In this example we search for a value of the biaxial strain in the (0001) plane. At that value, the density of W4Te3Se5 (P3m1) should be 9.155 g/cm³, give or take 0.020 g/cm³. We use PET-MAD-S 1.6+D3(BJ) in UPET for every run. Keep in mind that only a few settings are available. They are -1.5, -0.75, 0, +0.75 and +1.5 %.

Our starting point is −1.5 %. There the calculation gives 9.577 g/cm³. The current value is too high. Here the physics helps, since stretching a crystal usually lowers its density. The next setting is therefore −0.75 %. It gives 9.467 g/cm³.

A linear estimate from the last two runs points to about +1.38 %. We cannot use that exact value. The closest setting is +1.5 %, and it gives 9.157 g/cm³. This value lies within the tolerance. The search ends after three runs.